Using MACE-MPA-0 in MACE 0.3.16, we determine the biaxial strain in the (001) plane at which K2FeCoSe4 (C2) attains a volume per atom of 27.741 Å³, to within 0.090 Å³. We compute this quantity only at -2.4, -1.2, 0, +1.2 and +2.4 %.

A first calculation at 0 % gives 26.865 Å³.

The value so far is too low. Since stretching a crystal usually gives it more volume, the next run uses +2.4 %, which gives 27.785 Å³.

This result lies within the tolerance, and the search ends.